The question here is which of 9 crystals of three elements has a minimum direct gap of 4.939 eV, within 0.200 eV, where the minimum direct gap is calculated with PW91 in SIESTA 5.4.2 one candidate at a time.

Each candidate's mean atomic mass is known in advance, as shown in the following table.

\begin{tabular}{lrr}
\hline
candidate & structure & mean atomic mass (u) \\
\hline
ZrTiO4 & I4\_1/a & 33.8 \\
NaTlO2 & R-3m & 64.8 \\
ScGaSb2 & P3m1 & 89.5 \\
CaCO3 & R-3c & 20.0 \\
TaAgO3 & Cmcm & 67.4 \\
YAsO4 & I4\_1/amd & 38.0 \\
Y3NbO7 & Cmmm & 42.9 \\
AlInO3 & P6\_3/mmc & 38.0 \\
Si2CO6 & C222 & 18.2 \\
\hline
\end{tabular}

Among crystals of three elements, a higher mean atomic mass has mostly gone together with a smaller minimum direct gap in earlier results. We use this to choose the next candidate. A first calculation for Si2CO6 gives a minimum direct gap of 6.049 eV. That is too high, so a crystal with a higher mean atomic mass is next: ZrTiO4, whose mean atomic mass is 33.8 u. It gives 3.211 eV. Fitting a straight line through the two most recent results gives a mean atomic mass of about 24.3 u, and the nearest remaining candidate, CaCO3 at 20.0 u, yields 4.983 eV. This is within the tolerance, so CaCO3 is the answer, with a value of 4.983 eV.